The aim is to find the thickness of a film with (100) faces at which the mean nearest-neighbour distance of NbMo (Cmmm) reaches 2.6956 Å, within 0.0030 Å. This is determined by calculations with SevenNet-l3i5 in SevenNet. The admissible settings for a run are limited to 6.5, 8.1, 9.7 and 11.3 Å.

The search begins at 11.3 Å, where the result is 2.7176 Å. At the limit of the range the value obtained was higher than required. The search therefore moves inward to 8.1 Å, for which the calculation gives 2.6937 Å. As this is within the tolerance of the target value, no further runs were made. The search required two runs.